### Finding the pressure that gives BaLiF3 (cubic perovskite) a chosen density

For BaLiF3 (cubic perovskite), we look for the pressure at which the density equals 5.501 g/cm³ within 0.020 g/cm³. Each run uses PBEsol in CP2K 2026.2. The calculations cover only the settings 0, 2, 4, 6 and 8 GPa.

We begin at 0 GPa and obtain 5.245 g/cm³.

So far the value is too low. Given that pressure raises the density, the search turns to 2 GPa, where the calculation yields 5.375 g/cm³.

A straight line through the two latest runs meets the target near 3.9 GPa. The closest setting on offer is 4 GPa. It returns 5.497 g/cm³.

The value falls within the tolerance, which concludes the search.